This section searches 16 crystals that contain platinum for a volume per atom of 12.134 Å³, with a tolerance of 0.300 Å³. We compute the volume per atom of one candidate after another with PET-OMat-S in UPET 0.3.1. We know the mean atomic mass of all candidates in advance, as the table below shows.

```
candidate            mean atomic mass (u)
Fe7NiPt8 (Cmmm)                       126
CoNiPdPt (Pmmm)                       105
Pt7IrSi6Ge2 (Pm)                      117
PtRu11 (Pmm2)                         109
PdPt2IrSi4 (Pm)                       100
MnFe2Pt9 (P4/mmm)                     160
Al2CoPtRu2 (P4mm)                      85
NiPt3SiGe3 (Pm)                       111
Ni3Pt (Pmmm)                           93
Zr3HfPt4Ge4 (P-43m)                   127
CrPtTe2 (P-3m1)                       126
MnFeNi4Pt2 (P-4m2)                     92
PtSi5SnC5 (P3m1)                       43
FeCo6Pt (Fm-3m)                        76
Fe4CoNi2Pt (P4mm)                      74
Mn2Co3Pt3 (Pmm2)                      109
```

Among crystals that contain platinum, a higher mean atomic mass mostly goes with a larger volume per atom, as earlier results show. The search uses this relation to choose its candidates.

A first calculation, for MnFeNi4Pt2, returns 12.517 Å³. Since the result exceeds the target, the next candidate has a lower mean atomic mass. We take Al2CoPtRu2 (85 u) and find 13.512 Å³. Against the rule of thumb, the result for Al2CoPtRu2 moves away from the target. The mean atomic mass is thus only part of the picture, and we go on. We are above the target and move to Fe4CoNi2Pt, whose mean atomic mass of 74 u is lower. This gives 12.159 Å³. This crystal matches the target 12.134 Å³ and ends the search after three runs.